Finding a chosen substitution energy among arsenic-doped crystals that contain carbon

Which of these 9 arsenic-doped crystals that contain carbon has a substitution energy of -1.319 eV, within 0.200 eV? The substitution energy is calculated with PET-OMat-S in UPET, one candidate at a time.

Earlier calculations already give the distance to the site's neighbours for every candidate, as listed here.

| candidate | crystal structure | defect | mean distance to neighbours (Å) |
|---|---|---|---|
| Si5C | I-4m2 | As-doped, cell of 30 atoms | 2.510 |
| Si5C3 | Pm | As-doped, cell of 32 atoms | 1.967 |
| Al4C3 | R-3m | As-doped, cell of 63 atoms | 1.870 |
| C | diamond | As-doped, +0.5% biaxial strain in the (111) plane, cell of 32 atoms | 1.782 |
| ZrSiC2 | P3m1 | As-doped, cell of 36 atoms | 2.457 |
| Si4GeC3 | Amm2 | As-doped, cell of 32 atoms | 2.247 |
| Si9GeC4 | Cm | As-doped, cell of 28 atoms | 2.011 |
| CsAgC2 | P4_2/mmc | As-doped, cell of 32 atoms | 1.726 |
| Si7C | P-43m | As-doped, cell of 32 atoms | 2.493 |

In earlier results for arsenic-doped crystals that contain carbon, the ones with a larger distance to the site's neighbours mostly had a lower substitution energy. This serves as a guide for the search.

The search starts with As-doped Si4GeC3, which gives -0.211 eV.

To bring the value down, a crystal with a larger distance to the site's neighbours is needed. As-doped ZrSiC2, with a distance to the site's neighbours of 2.457 Å, gives -1.271 eV.

So this is the crystal in question, and the search stops after two runs.